For AlIn3N4 (Cm), we ask which biaxial strain in the (001) plane gives a strain normal to the plane of -0.7 %, with a tolerance of 0.1 %, and answer it with PBEsol runs in Quantum ESPRESSO. Runs can be performed at -1.5, -0.75, +0.75 and +1.5 %, but not at any intermediate setting.

We start at -0.75 %, which gives 0.7 %.
The value we have is too high, and a crystal that is stretched in a plane usually gets thinner across it. This places the next run at +0.75 %, which returns -0.7 %.
This matches the target of -0.7 % within the tolerance, so the search ends.